We search 12 cadmium-doped crystals for a crystal with a change in volume per atom of 2.6 %, accepting deviations up to 0.1 %. Each candidate is calculated separately with r2SCAN in the unnamed plane-wave code. The table below gives, for each candidate, the distance to the site's neighbours obtained in earlier calculations.

```
candidate      crystal structure                      defect  mean distance to neighbours (Å)
Ta2O5                       C2/c  Cd-doped, cell of 28 atoms                            2.185
BP                   zinc blende  Cd-doped, cell of 54 atoms                            2.302
CaAl2                cubic Laves  Cd-doped, cell of 48 atoms                            2.868
MnAl12                      Im-3  Cd-doped, cell of 26 atoms                            2.833
Mg3Zn2O5                  I4/mmm  Cd-doped, cell of 50 atoms                            2.246
CuBC4N4                    P-43m  Cd-doped, cell of 40 atoms                            2.164
VCrO3                        R3c  Cd-doped, cell of 40 atoms                            2.239
YGaO3                     P6_3cm  Cd-doped, cell of 30 atoms                            2.183
NaAu2                cubic Laves  Cd-doped, cell of 24 atoms                            3.279
TaZnB4                      Pmmm  Cd-doped, cell of 24 atoms                            2.504
Ag2HgSnTe2Se2               Fmm2  Cd-doped, cell of 32 atoms                            2.780
GaIn3SbP3                    R3m  Cd-doped, cell of 32 atoms                            2.626
```

Since earlier results for cadmium-doped crystals show a smaller change in volume per atom mostly accompanying a larger distance to the site's neighbours, this relation serves as a guide in the search. The first candidate is Cd-doped GaIn3SbP3, for which the change in volume per atom comes out as 1.1 %. The result is below the target, so we continue with Cd-doped Mg3Zn2O5, a candidate with a smaller distance to the site's neighbours (2.246 Å), and obtain 1.7 %. This is too low, so the next candidate should have a smaller distance to the site's neighbours. We choose Cd-doped YGaO3, whose distance to the site's neighbours is 2.183 Å, and obtain 2.6 %. Since the value falls inside the tolerance, the search ends here with this crystal as the one sought.